## Identification of a crystal with a given band gap among crystals that contain oxygen

Among 12 crystals that contain oxygen, one with a band gap of 9.0 eV, within 0.3 eV, was sought. The band gap was calculated for one candidate at a time with the unnamed code at the HSE06 level. Structural relaxation had been performed with r2SCAN before the calculations reported here.

The mean atomic mass, already known for each candidate, is listed in the following table.

| candidate | structure | mean atomic mass (u) |
|---|---|---|
| Cu2O | Fd-3m | 47.70 |
| MgSn2O3 | P3m1 | 51.62 |
| Y3O | P6_322 | 70.68 |
| RbReO4 | I4_1/a | 55.95 |
| Ba2ScTiO6 | Fm-3m | 46.35 |
| Ba2HfTiO6 | P4/mmm | 59.70 |
| MgO | rock salt | 20.15 |
| Hf3NbO8 | Cmmm | 63.03 |
| CO2 | P4_12_12 | 14.67 |
| Ca3InO | Pm-3m | 50.21 |
| ZrAl2PbO6 | R32 | 44.84 |
| Pt3O4 | Pm-3n | 92.75 |

Among crystals that contain oxygen, a higher mean atomic mass has mostly been found together with a smaller band gap in earlier results. The choice of the next candidate is guided by this.

For ZrAl2PbO6, calculated first, the result was 3.2 eV. Since the last result was too low, a candidate with a lower mean atomic mass was taken. For CO2 (14.67 u), 9.0 eV was obtained. The target of 9.0 eV is thus met within the tolerance, and the search is concluded after two runs.